The aim is to find which of 14 crystals that contain bismuth has an effective electron mass of 0.137 mₑ within 0.030 mₑ. Calculations with PBE in VASP treat the candidates one after the other. For each candidate, the band gap is known from earlier calculations, as the following table shows.

```
candidate	band gap (eV)
ScAlBi2O6 (Imm2)	1.71
LiBiSe2 (P4mm)	0.35
Na2Bi2Te3Se (Imm2)	0.44
BaLiBi (P-62m)	0.48
RbLi6BiO6 (R-3m)	1.50
Bi2Sb2PClO4 (Cm)	1.15
K3BiSbCl9 (P3m1)	2.68
BiSbTe3 (Pmc2_1)	0.40
Al3BiSb2 (I-4m2)	0.62
TaBiO4 (I4_1/a)	3.41
Ba2Bi2O5 (P2_1/c)	2.13
Zr4BiSb3O14 (R-3m)	2.12
LiScBi2O7 (C2)	0.78
LaScBi2O6 (R3)	3.04
```

In earlier results for crystals that contain bismuth, crystals with a larger band gap mostly show a larger effective electron mass. The search relies on this trend.

The search begins with Bi2Sb2PClO4, which yields 0.452 mₑ.

To bring the value down, we move to BiSbTe3, which has a smaller band gap (0.40 eV). Its result is 0.242 mₑ.

This is too high, so we turn to a crystal with a smaller band gap: LiBiSe2, with a band gap of 0.35 eV, gives 0.139 mₑ.

With this result inside the tolerance, the search identifies this crystal and concludes after three runs.